The question is at which biaxial strain in the (0001) plane the band gap of CsTaS3 (P6_3mc) reaches 1.308 eV, within 0.004 eV. Calculations with HSE06@PBE in GPAW 26.7.0 answer it. Structural relaxation had been carried out separately, with r2SCAN. No settings other than -2, -1, 0, +1 and +2 % were accessible to the calculations.

Starting at -1 %, the result is 1.277 eV. The value falls short of the target, and the way to go is not yet known. A run at -2 % gives 1.252 eV.

A straight line through the last two runs reaches the target at about +0.2 %. The nearest available setting, 0 %, gives 1.300 eV. Since the last step fell short in the right direction, the next run goes on to +1 % and gives 1.320 eV. Neither 0 % nor +1 %, adjacent among the available settings, gives a result within the tolerance, although the target of 1.308 eV lies between them. The better of the two is 0 %, with 1.300 eV. A straight line through both results meets the target at roughly +0.4 %.